At which biaxial strain in the (0001) plane does the in-plane stress of Al4In4Sb3AsP4 (R3m) reach -1.4 GPa, within 0.1 GPa? Calculations with r2SCAN in the unnamed plane-wave code can answer this. Runs were possible at a fixed set of settings only. These were -1, -0.5, +0.5 and +1 %.

We start at +1 %. The result is 1.4 GPa. The search tries +0.5 % next and gets 0.7 GPa. The reason for this choice is simple. The value was too high, and more stretching needs more tensile stress. Fitting a straight line to the last two runs gives about -1.00 %. So the next run is at -1 %. It gives -1.4 GPa. The value is within the tolerance. No further runs are needed.